### Finding the biaxial strain in the (0001) plane that gives MgI2O6 (P3) a chosen band gap

At which biaxial strain in the (0001) plane does the band gap of MgI2O6 (P3) come to 3.275 eV, within 0.004 eV? Calculations with PBE+D3(BJ) in VASP answer this. Runs are available only at the following settings: -1.6, -0.8, 0, +0.8 and +1.6 %.

The first run, at +0.8 %, gives 3.313 eV.

Too high so far. To find out which way to move, a second run is done at −0.8 %, with a result of 3.276 eV. The result lies within the tolerance, and the search is finished.